For SiGe3O8 (P2/m), we need the strain along [001] under uniaxial stress at which its uniaxial stress comes to -2.7 GPa within 0.6 GPa. We find it with rigid-ion Morse runs in LAMMPS. Runs can only be done at -1.6, -0.8, +0.8 and +1.6 %.

Starting at +1.6 %, the calculation yields 5.5 GPa.

Next comes -0.8 %, chosen because more stretching needs more tensile stress and the value so far is too high. This run gives -2.8 GPa.

This lies within the tolerance of the target, so the search ends after two runs.